### Searching crystals of space group Immm for a given Debye temperature

Out of 9 crystals of space group Immm, we want the one with a Debye temperature of 370.10 K, within 20.00 K. Candidates are calculated in turn with PBEsol, using the unnamed code. Earlier calculations provide the volume per atom for every candidate, listed in the following table.

```
candidate    volume per atom (Å³)
Y2TaAs3O                   20.745
Zr3CN2                     12.114
Sc2InN3                    11.626
Y2TaP3O                    19.293
Sc2GaN3                    10.635
Li2PtO2                    10.375
Li4AgBr2Cl3                18.692
Mg2VO3                      9.346
Sc2AlN3                    10.286
```

Among crystals of space group Immm, a larger volume per atom has mostly gone with a lower Debye temperature in earlier results. That guides which candidate we try. We start with Sc2AlN3: 924.50 K. Too high, which points to a larger volume per atom. Y2TaP3O, at 19.293 Å³, gives 360.91 K. The search stops with this crystal, since it is the one we were looking for.